The goal is to find the biaxial strain in the (001) plane at which the strain normal to the plane of HfH2 (I4/mmm) comes to -1.0 %, give or take 0.2 %. The tool for this is LDA, run in VASP 6.6.1. Runs were possible at a fixed set of values, namely -1.6, -0.8, +0.8 and +1.6 %.

A first run at +1.6 % returns -2.2 %.

A known effect guides the next step: a crystal that is stretched in a plane usually gets thinner across it. The value so far is too low. So the search moves to -0.8 %. That run gives 1.1 %.

Following a straight line through the last two points leads to about +0.73 %. The nearest setting on offer is +0.8 %, and it yields -1.1 %.

That is within the tolerance, so the search ends here.